Which of 14 crystals of space group P4/mmm had a volume per atom of 31.0 Å³, within 0.8 Å³? To find out, we calculated the volume per atom of one candidate at a time, using PBEsol in VASP.

We already had the mean atomic mass of all candidates, as shown in the table below.

| candidate | mean atomic mass (u) |
|---|---|
| Hf5TiN6 | 85 |
| LaScAl2O6 | 33 |
| VCo4Ru5 | 79 |
| NiIrSi4 | 61 |
| Ti2MnPbO6 | 45 |
| TiSn3O6 | 50 |
| Ti3Ag5 | 85 |
| La2VPtO6 | 62 |
| Cs2PdBr4 | 99 |
| Sr2AlNiO6 | 36 |
| LiCu4Bi2P | 89 |
| ZrHfTi2N4 | 53 |
| HfNbCN | 74 |
| La2SbAs | 119 |

Our choice was guided by earlier results for crystals of space group P4/mmm. In those, a higher mean atomic mass had mostly come with a larger volume per atom.

1. We started with Ti3Ag5. Its volume per atom was 16.5 Å³.
2. This was too low, so next we chose a crystal with a higher mean atomic mass: La2SbAs, whose mean atomic mass is 119 u. It gave 31.1 Å³.

That was close enough, and we had found the crystal we were after.